Matching a target Young's modulus among crystals of space group Pmm2

Which of 8 crystals of space group Pmm2 had a Young's modulus of 157.1 GPa, to within 4.0 GPa, was determined by calculating one candidate at a time with LDA in CP2K.

Values of the mean nearest-neighbour distance, taken from earlier calculations, were available for all candidates and are listed below.

```
candidate  mean nearest-neighbour distance (Å)
GaInSbAs                                  2.56
Hg4TeSe3                                  2.66
Cd4TeSe3                                  2.64
Si7Sn                                     2.36
ZnCdSeS                                   2.40
HgPb3Te3S                                 2.83
Si7Ge                                     2.34
Zn4TeSe3                                  2.44
```

Earlier results for crystals of space group Pmm2 had shown that those with a larger mean nearest-neighbour distance mostly had a lower Young's modulus. This guided the choice of candidates.

The search started with GaInSbAs, for which the result was 76.2 GPa. The value lay below the target. Si7Ge, with a smaller mean nearest-neighbour distance of 2.34 Å, was calculated next and gave 158.7 GPa. This crystal met the tolerance, and the search stopped after two runs.